Among 10 crystals of two elements, we want one whose mean nearest-neighbour distance comes to 2.340 Å, within 0.040 Å. The calculations use PET-OMat-S in UPET, one candidate at a time. The mean atomic mass is already known for every candidate. Here it is:

| candidate | structure | mean atomic mass (u) |
|---|---|---|
| La2Pb | P6_3/mmc | 161.67 |
| BaPb3 | R-3m | 189.73 |
| Sr3Au2 | R-3 | 131.36 |
| BiSb | zinc blende | 165.37 |
| SrAu5 | P6/mmm | 178.75 |
| Mn2P | P-62m | 46.95 |
| W4Mo | R-3m | 166.26 |
| MnSe | wurtzite | 66.95 |
| AlP | R-3m | 28.98 |
| WB | Cmcm | 97.33 |

Here is a helpful pattern from earlier results: among crystals of two elements, the mean atomic mass and the mean nearest-neighbour distance mostly rise together. So we let the mean atomic mass guide our choice.

The first candidate is BiSb, which gives 3.095 Å.

The value is above the target. We move to a lower mean atomic mass and pick MnSe, with 66.95 u, which gives 2.570 Å.

We are above the target, which points to a lower mean atomic mass. The next candidate is Mn2P, with a mean atomic mass of 46.95 u, and it gives 2.321 Å.

We have found our crystal, so the search is finished.